## Finding the biaxial strain in its plane at which GeSe2 (single layer) reaches a target electron affinity

Calculations with r2SCAN in VASP are used to find the biaxial strain in its plane at which the electron affinity of GeSe2 (single layer) equals 5.76 eV to within 0.01 eV. Only the settings 0, +0.8, +1.6 and +3.2 % were available for the runs.

At +3.2 %, the first run yields 5.90 eV.

A value that is too high at an end of the range leaves just one direction to go. So the search moves to +0.8 %. This run gives 5.76 eV. Since this result is close enough to the target of 5.76 eV, the search ends.